## Finding the strain along [100] under uniaxial stress that gives V2Zn2O7 (C2/m) a target volume per atom

This workflow looks for the strain along [100] under uniaxial stress that brings the volume per atom of V2Zn2O7 (C2/m) to 11.954 Å³, with a tolerance of 0.006 Å³. The calculations use PBEsol in Quantum ESPRESSO 7.5. Runs are available only at the following settings: -3.6, -2.4, -1.2 and 0 %.

Starting at 0 %, the calculation returns 12.000 Å³. The current result is too high. Since stretching a crystal usually gives it more volume, the next setting is chosen on the side that corrects this, which is -1.2 %. It gives 11.951 Å³. With this result inside the tolerance, the workflow stops, having used two runs in total. If the results are interpolated, the setting for exactly 11.954 Å³ comes out at about -1.13 %.